The task was to find the strain along [11-20] under uniaxial stress that brought the density of Ag2O (CdI2 type) to 8.704 g/cm³, within 0.005 g/cm³. Calculations were done with PBE in the unnamed plane-wave code. Only the settings -2, -1, 0, +1 and +2 % were accessible to the calculations.

We started at 0 %, which gave 8.728 g/cm³. +2 % came next and gave 8.682 g/cm³. It was chosen because the value had been too high and stretching a crystal usually lowers its density.

A linear estimate from the last two runs put the target near +1.0 %, so we ran at +1 %, the closest setting available. It gave 8.704 g/cm³. This was within the tolerance, and the search ended after three runs.